Which of 9 crystals that contain hafnium has a bulk modulus of 159.4 GPa, to within 5.0 GPa? To answer this, candidates are calculated one after another with MACE-MPA-0+D3(BJ), using MACE.

The candidates and their volumes per atom, as known from earlier calculations, are summarised below.

| candidate | structure | volume per atom (Å³) |
|---|---|---|
| ZrHfN2O | Cm | 12.0 |
| Mg4HfSiO8 | F-43m | 10.6 |
| HfSi2SnO8 | P2 | 11.1 |
| Zr3Hf3Ge2O16 | C2 | 11.0 |
| Ba3HfSn2O9 | P-3m1 | 14.4 |
| Hf2AsBrO2 | P2_1 | 16.2 |
| SrCaHf2O6 | Cmmm | 13.3 |
| Zr2Hf3Se10 | P-3m1 | 24.2 |
| HfSiN2O | Cc | 14.9 |

Earlier results for crystals that contain hafnium show that those with a larger volume per atom mostly have a lower bulk modulus, and this guides the choice of candidates. The first candidate is HfSi2SnO8, whose bulk modulus comes out as 192.1 GPa. The last result is too high, so a crystal with a larger volume per atom was taken next: SrCaHf2O6, with a volume per atom of 13.3 Å³. It gave 164.2 GPa. This crystal is therefore the one sought, and the search is concluded after two runs.